### Finding the biaxial strain in the (001) plane that gives Cs2ZrI6 (Fm-3m) a chosen mean nearest-neighbour distance

For Cs2ZrI6 (Fm-3m), I searched for the biaxial strain in the (001) plane that gives a mean nearest-neighbour distance of 3.1186 Å within 0.0004 Å, using calculations with PET-OMAD-S in UPET. Runs were possible only at -1.6, -0.8, 0, +0.8 and +1.6 %, so I had to choose from these values.

At 0 %, where I began, the value came out as 3.1167 Å. The value so far was too low. Since stretching a crystal usually moves its atoms apart, I moved to +1.6 %, which gave 3.1185 Å. Since this lies within the tolerance, I took it as the final result and stopped.